Crystals that contain lithium: selecting by shear modulus

Target: a shear modulus of 13 GPa, within 2 GPa. Candidates: 11 crystals that contain lithium. Method: PBEsol+D3 in SIESTA, one calculation at a time.

We start from known values. Earlier calculations give the following mean nearest-neighbour distance for the candidates:

| candidate | structure | mean nearest-neighbour distance (Å) |
|---|---|---|
| Li2S | antifluorite | 2.436 |
| LiZnAs | half-Heusler | 2.522 |
| LiInO2 | R-3m | 2.207 |
| LiZnP | half-Heusler | 2.442 |
| LiZnN | half-Heusler | 2.090 |
| LiInS2 | R-3m | 2.626 |
| Li2S | P6_3/mmc | 2.294 |
| LiAsI4 | C2/m | 2.882 |
| LiAsBr4 | C2/m | 2.660 |
| Li2S | Pnma | 2.395 |
| Li2CdSnS4 | I-42m | 2.389 |

Earlier data on crystals that contain lithium help here. Those with a larger mean nearest-neighbour distance tend to have a lower shear modulus. So the mean nearest-neighbour distance points to the next candidate. Start with LiZnP. Result: 54 GPa. Since the result is too high, the next candidate has a larger mean nearest-neighbour distance. This is LiAsI4, with 2.882 Å. Its result: 13 GPa. This crystal matches the target 13 GPa. The search stops after two runs.